# Setting the shear strain between [110] and [001] to match a wanted Fermi velocity for Sn (I4_1/amd)

This search looks for the shear strain between [110] and [001] that brings the Fermi velocity of Sn (I4_1/amd) to 13.01 ×10⁵ m/s within 0.01 ×10⁵ m/s, using GPAW with r2SCAN. The set of settings that can be run is fixed to 0, +2.25, +4.5 and +6.75 %.

The first run, at 0 %, gives 13.30 ×10⁵ m/s. With the first run at the end of the range already too high, every remaining candidate lies on one side. The workflow picks +4.5 % and obtains 13.17 ×10⁵ m/s. The direction is right and the step was too short. Going on to +6.75 %, we get 13.01 ×10⁵ m/s. The result falls within the tolerance, which completes the search.